# Finding a wanted minimum direct gap within crystals of space group Cm

Among 11 crystals of space group Cm, one with a minimum direct gap of 0.36 eV, within 0.08 eV, was sought. Candidates were calculated one after another with r2SCAN in VASP.

The table below records the volume per atom of each candidate, taken from earlier calculations.

| candidate | volume per atom (Å³) |
|---|---|
| Al3GaP4 | 20.433 |
| Al4In2As3P3 | 23.293 |
| AlIn5Sb6 | 34.181 |
| SiGe2Sn | 24.777 |
| MgZn2Te3 | 30.263 |
| Al5AsP4 | 20.932 |
| Zn2BeHg3Te6 | 30.922 |
| Al3InSb3As | 28.999 |
| Ta2Nb4O15 | 12.873 |
| Al8AsP7 | 20.764 |
| AlGa3AsP3 | 20.883 |

The search drew on earlier results for crystals of space group Cm, in which a larger volume per atom mostly coincided with a smaller minimum direct gap. The search began with MgZn2Te3, which gave 1.83 eV. The result lay above the target. The next candidate, AlIn5Sb6, had a larger volume per atom (34.181 Å³) and gave 0.31 eV. With this result inside the tolerance, the crystal was identified and no further candidates were examined. The search used two runs.